Calculations with PBE+D3(BJ) in Quantum ESPRESSO 7.5 were run one candidate at a time to find which of 14 crystals that contain indium had an effective hole mass of 0.112 mₑ, within 0.020 mₑ.

We started from the minimum direct gap of the candidates, which earlier calculations had already provided, as given below.

```
candidate          minimum direct gap (eV)
In2SeS (C2/m)                          0.8
Ga2In2Se3S (R3m)                       0.4
GaIn2Se2S (Cm)                         0.6
AlIn2B3N6 (P-6)                        2.1
In8TeSe6S (R3m)                        0.3
In4SeS3 (P3m1)                         0.6
GaInSeS (Cm)                           1.4
In2SbI (P6_3mc)                        0.9
In4Te2SeS (Pm)                         0.3
AlInS3 (Cm)                            1.9
Ga4In4Se7S (P3m1)                      0.5
In2NCl (Pmn2_1)                        1.2
In2PBr (R3m)                           1.2
Ga7InSe8 (P3m1)                        0.6
```

For crystals that contain indium, earlier results had shown that the minimum direct gap and the effective hole mass mostly rose together, with a larger minimum direct gap giving a larger effective hole mass. We relied on this when choosing.

First, In2NCl was calculated, giving an effective hole mass of 0.616 mₑ.

Since the value was too high, the next candidate had a smaller minimum direct gap. This was GaIn2Se2S, with a minimum direct gap of 0.6 eV, and it gave 0.215 mₑ.

A straight line through the last two results put the target at a minimum direct gap of about 0.4 eV. Of the candidates left, Ga2In2Se3S came nearest, at 0.4 eV, and it gave 0.155 mₑ.

With the result too high, we chose In8TeSe6S, whose minimum direct gap of 0.3 eV was smaller. Its calculation gave 0.122 mₑ.

This was the crystal we had been looking for, and the search ended there.